**Screening crystals that contain phosphorus for a given Debye temperature**

Sought: a crystal among 13 crystals that contain phosphorus with a Debye temperature of 378 K, to within 7 K. Calculations use PET-MAD-S 1.6 in UPET 0.3.1, one candidate after another. From earlier calculations, the volume per atom of every candidate is already known.

| candidate | structure | volume per atom (Å³) |
|---|---|---|
| Ba2Cu2AsP | P-6m2 | 24.226 |
| BaHfBiP | R3m | 28.724 |
| Al2GaIn2P5 | R3m | 22.486 |
| Ga5BP6 | Cm | 18.542 |
| Na3Sc3Ag6AsP5 | P3 | 18.522 |
| Al3Ga2As3P2 | R3m | 21.855 |
| BeCdSn2P4 | I-4 | 22.603 |
| Cd2Sn2Sb3P | C2 | 32.266 |
| AlGa2In3P6 | Cm | 22.929 |
| LuAuPF | R3m | 16.362 |
| AlGa3Bi2SbP | Cm | 27.963 |
| CuPbPF | P4/mmm | 19.108 |
| AlIn3Sb2P2 | Cm | 28.637 |

Among crystals that contain phosphorus, a larger volume per atom mostly goes with a lower Debye temperature, according to earlier results. The choice of candidate follows this.

Calculated first, AlGa2In3P6 gives a Debye temperature of 356 K. Since the value is too low, Al3Ga2As3P2 follows, with its smaller volume per atom of 21.855 Å³. The result is 395 K. By a straight line through the last two results, the target lies at a volume per atom of roughly 22.323 Å³. Next is Al2GaIn2P5 (22.486 Å³), with a result of 379 K. It is therefore the crystal that was sought, and no further candidates need checking.